# Screening of crystals that contain germanium by bulk modulus

From a set of 14 crystals that contain germanium, a crystal with a bulk modulus of 143.5 GPa, allowing a deviation of 7.0 GPa, is to be found. Each candidate is calculated individually in SevenNet 0.13.0 at the SevenNet-l3i5 level. Earlier calculations provide the formation energy for each candidate. These values are collected below.

```
candidate	structure	formation energy (eV/atom)
SiGeP2O	Cc	-0.590
Ni2Pd2SiGe	P-6	-0.552
Ni3PtGe4	Pm	-0.367
TiSiGeSnO8	Imm2	-2.146
Hf3Co3Si2Ge	P-6	-0.781
HfGeO4	Cmmm	-2.515
ZrHfGe2O8	C222	-2.414
LuMgScGe2	Cmmm	-0.702
Zr3Co3SiGe2	P-6	-0.722
Ge5Te3SeS	Cm	-0.141
Ti2GeSnO6	Fm-3m	-2.055
Ge3Sb4	P31c	0.178
GeSn2N4	P2_1/m	0.174
TiWSi2Ge2	F222	-0.326
```

In earlier results for crystals that contain germanium, the bulk modulus is mostly lower when the formation energy is higher. The selection of candidates is based on this.

For Ti2GeSnO6, the first candidate, the calculated bulk modulus is 194.5 GPa. A higher formation energy is sought in the next candidate because the last result lies above the target. This leads to Hf3Co3Si2Ge, with −0.781 eV/atom, which gives 176.9 GPa. This result is above the target, so a crystal with a higher formation energy is taken next: Ni3PtGe4, whose formation energy is −0.367 eV/atom. It gives 139.9 GPa. With this result inside the tolerance, the crystal is identified as the one sought, after three runs.